Searching crystals that contain indium for a specified Debye temperature

The task is to find which of 11 crystals that contain indium has a Debye temperature of 422.6 K, within 20.0 K. The Debye temperature is calculated for one candidate at a time with LDA in VASP.

The candidates and their mean nearest-neighbour distance, known from earlier calculations, are as follows.

| candidate | mean nearest-neighbour distance (Å) |
|---|---|
| YSc2InN4 (Pmm2) | 2.24 |
| InSb (zinc blende) | 2.80 |
| Al3InO6 (R3) | 1.88 |
| Al2Ga2InP5 (Imm2) | 2.37 |
| YSc2InO6 (R3) | 2.07 |
| YInN2 (P3m1) | 2.17 |
| ScZnInO4 (R3m) | 2.01 |
| ScGaIn2O6 (R3) | 2.02 |
| ScInCu2O4 (P2/m) | 1.88 |
| Al2GaIn3N6 (P31m) | 1.95 |
| In3As2P (I-4m2) | 2.58 |

Earlier results show that for crystals that contain indium the Debye temperature is mostly lower when the mean nearest-neighbour distance is larger. The choice of candidates follows this trend.

1. Starting with Al3InO6, the calculated Debye temperature is 767.5 K.
2. The result is too high. The next candidate therefore has a larger mean nearest-neighbour distance: In3As2P, at 2.58 Å, which gives 258.8 K.
3. The last two results, taken on a straight line, reach the target at a mean nearest-neighbour distance of approximately 2.35 Å. The candidate closest to this value is Al2Ga2InP5 (2.37 Å), for which the result is 426.7 K.

The result agrees with the target of 422.6 K within the tolerance, and this crystal is therefore the one that was sought.